Sought: a crystal, out of 10 crystals of space group P3m1, whose band gap is within 0.06 eV of 0.29 eV. Method: revPBE+D3(BJ). Program: Quantum ESPRESSO. One candidate per run. The crystal structures were relaxed beforehand with PBEsol. The mean atomic mass of each candidate is already known:

```
candidate   mean atomic mass (u)
GaInSb2                      107
Al4SbAs2P                     51
AlGaInAs3                     73
Cd4Hg2SeS5                    91
Al2GaAsP2                     43
Ga6AsP5                       54
Ga4SbAs2P                     73
In4SbAs2P                     95
Al6AsP5                       33
CaZnO2                        34
```

In earlier results for crystals of space group P3m1, mean atomic mass and band gap mostly move in opposite directions, with a higher mean atomic mass corresponding to a smaller band gap. Candidates are chosen accordingly.

Run 1: In4SbAs2P, band gap 0.00 eV. The result is too low. AlGaInAs3, with a lower mean atomic mass of 73 u, follows and gives 0.30 eV. With a deviation from 0.29 eV inside the tolerance, this crystal is the one sought.